Setting number of layers so that WMoSe4 (Pmmn) has the wanted minimum direct gap

Search over number of layers for WMoSe4 (Pmmn): the minimum direct gap should come to 1.13 eV within 0.02 eV. Calculations: PBE+D3(BJ), GPAW. The available settings are 1, 2, 3 and 5 layers, and no runs can be made at other values.

Run 1 at 3 layers yields 1.22 eV. This is too high, but one point gives no direction. Trying 5 layers, which gives 1.14 eV. That lies close enough to the target of 1.13 eV, and the search stops here after two runs.